This memo tracks a search: for Lu3CuTe2S3 (P-62m), what biaxial strain in the (10-10) plane brings the in-plane stress to -0.46 GPa within 0.10 GPa? Each run uses PBE in GPAW 26.7.0. The settings available for runs are -3, -1.5, +1.5 and +3 %, and only those.

Our first run is at -3 %. It comes out at -1.05 GPa.

So far the result is too low. We know that more stretching needs more tensile stress, so that points to -1.5 % as the next setting. It gives -0.53 GPa. That is inside the tolerance, so the search stops here after two runs.